### Which of the films that contain oxygen has the desired band gap

Among 12 films that contain oxygen, the task is to identify a crystal whose band gap equals 2.72 eV within 0.20 eV. Each candidate in turn is calculated with PBEsol in GPAW.

Earlier calculations provide the mean nearest-neighbour distance of each candidate, and the table below summarises them.

```
candidate,crystal structure,film,mean nearest-neighbour distance (Å)
CdO(110),rock salt,6.7 Å,2.24
IrO2(110),Pa-3,6.9 Å,1.93
CaSO4(001),Cmcm,7.0 Å,1.62
MgCu2O3(010),Pmmn,14.0 Å,1.96
TiSiO4(100),Cmmm,6.2 Å,1.76
SiGeO4(001),P2_1,14.0 Å,1.66
Sr2TiSnO6(100),I4/m,8.4 Å,2.04
SnO2(100),I4/m,5.3 Å,2.03
AlInO3(11-20),R3c,5.2 Å,1.92
Ti2CO(10-10),R-3m,4.3 Å,1.98
Zr3S2O4(001),–,"8 Å, S at the surface",2.13
CO2(0001),P3_121,6.1 Å,1.32
```

The choice was guided by a trend seen in earlier results for films that contain oxygen, namely that a larger mean nearest-neighbour distance mostly comes with a smaller band gap.

The search begins with SnO2(100), for which the calculation gives 0.25 eV.

Since the result lies below the target, the next candidate should have a smaller mean nearest-neighbour distance. This is SiGeO4(001), with 1.66 Å, and its calculation gives 2.67 eV.

This crystal therefore meets the target of 2.72 eV, and no further candidates need to be examined.